### Adjusting the pressure until AuBiCl4 (Cmmm) has the wanted minimum direct gap

At what pressure does AuBiCl4 (Cmmm) reach a minimum direct gap of 0.87 eV, to within 0.01 eV? I run LDA (VWN) calculations in FLEUR MaX-R8.1 to answer that. For the structures, I rely on relaxations done with PBE+D3(BJ) before the present calculations. The available runs cover 0, 1.5, 3 and 6 GPa, with nothing in between.

The first run, at 3 GPa, gives 0.93 eV. Too high so far, and one point does not show which way to move. A second run at 6 GPa gives 0.98 eV. Going by a straight line through the last two points, the target lies at about -0.6 GPa. So I take 0 GPa, the nearest setting, which gives 0.77 eV. The target lies between the results at 0 GPa and 3 GPa, so I try 1.5 GPa, which lies between them. It gives 0.87 eV. That result is close enough to 0.87 eV, and the search ends after four runs.